Effect of biaxial strain in the (0001) plane on the volume per atom of Zn2GeSnO6 (R3), with a target value in view

Using rigid-ion Morse in LAMMPS, I look for the biaxial strain in the (0001) plane at which Zn2GeSnO6 (R3) reaches a volume per atom of 10.21 Å³, within 0.02 Å³. The settings I can compute are limited to 0, +1, +2 and +3 %.

Run one, at +1 %: 10.34 Å³.

Result so far: too high. It is known that stretching a crystal usually gives it more volume, which points to 0 %. That run gives 10.21 Å³. This meets the target within the tolerance, which ends the search after two runs.